Finding the biaxial strain in the (001) plane that gives Pd8Mo (I4/mmm) a chosen strain normal to the plane

We searched for the biaxial strain in the (001) plane that gave Pd8Mo (I4/mmm) a strain normal to the plane of 1.6 %, within 0.2 %. The calculations used MEAM in LAMMPS. Runs were possible only at -1.5, -0.75, +0.75 and +1.5 %.

We started at +1.5 %. The result was -2.2 %. The current value was too low. The next step followed from the fact that a crystal that is stretched in a plane usually gets thinner across it. We chose +0.75 %. It gave -1.1 %. A linear estimate put the target at about -1.09 %. The next run used -0.75 %, the nearest setting. Result: 1.1 %. The last step went the right way but not far enough. The next run was at -1.5 %. It gave 2.3 %. We stopped here. The neighbours -1.5 % and -0.75 % gave results on either side of the target of 1.6 %, but both fell outside the tolerance. The closer was -0.75 %, at 1.1 %. Interpolating linearly between them gave roughly -1.06 %.